### Which of the crystals that contain niobium has the wanted formation energy

A formation energy of -2.0244 eV/atom, to within 0.1000 eV/atom, is wanted from among 11 crystals that contain niobium. The formation energy is worked out in VASP with PBE, one crystal at a time.

The table lists the mean nearest-neighbour distance for each candidate, taken from earlier calculations.

```
candidate    structure  mean nearest-neighbour distance (Å)
Zr3HfNb2Zn6       Cmm2                                 2.78
Ba3CaNb2O9       P-3m1                                 2.19
Nb4VN5          I4/mmm                                 2.15
TaNbMn2Ru4        R-3m                                 2.68
TaNbCu2O6           R3                                 2.01
Na2TaNbO6        Fm-3m                                 2.15
TaNb5CN2            Cm                                 2.17
TaNb2N3          P-6m2                                 2.23
Ta2Nb4C3N3        P3m1                                 2.21
TaNbSiGe          Pmmm                                 2.63
NbMo2             Fmmm                                 2.73
```

Earlier results for crystals that contain niobium show that those with a larger mean nearest-neighbour distance mostly have a higher formation energy. This guides the choice here, though the rule is drawn from crystals that contain niobium only. Starting with TaNb5CN2, the result is -0.8373 eV/atom. Since the value is too high, TaNbCu2O6 is chosen for its smaller mean nearest-neighbour distance of 2.01 Å. Its result is -1.9685 eV/atom. This is the crystal that was looked for, so the search ends here.